To find a crystal with an effective electron mass of 0.14 mₑ within 0.01 mₑ among 14 crystals that contain iodine, candidates are calculated one after another with r2SCAN in VASP 6.6.1. All structures were first relaxed with PBEsol and then used for these calculations.

Earlier calculations provide the band gap of all candidates, as summarized below.

```
candidate,structure,band gap (eV)
K2LuAgI6,Fm-3m,2.705
Mg3CdI2N2,Cmm2,1.392
Cs2SnPbI4Br2,Pmmm,0.729
Cs2Pb2I3Cl3,P-4m2,1.883
Na4IF3,Pm-3m,5.328
KNa3I4,Pm-3m,4.326
Cs2IF,P4/mbm,3.800
Cs2Sn2I3Cl3,P-4m2,0.434
RbPbI2Br,P4/mmm,1.588
IClO,R-3,1.346
Cs2SnPbI6,P4/mmm,0.714
K2Na2I2O,I4/mmm,1.982
Rb2LuAgI6,Fm-3m,2.715
CsAuI2Cl,I4/mmm,0.492
```

Among crystals that contain iodine, a larger band gap mostly goes with a larger effective electron mass, according to earlier results. The search uses this trend to pick the next candidate. The search opens with K2LuAgI6, at 0.27 mₑ. Since the result exceeds the target, the next choice is Mg3CdI2N2, whose band gap of 1.392 eV is smaller. It yields 0.27 mₑ. The next candidate, CsAuI2Cl, has a smaller band gap of 0.492 eV, chosen because the last result was too high. Its result is 0.14 mₑ. The search therefore ends here, with this crystal as the one sought.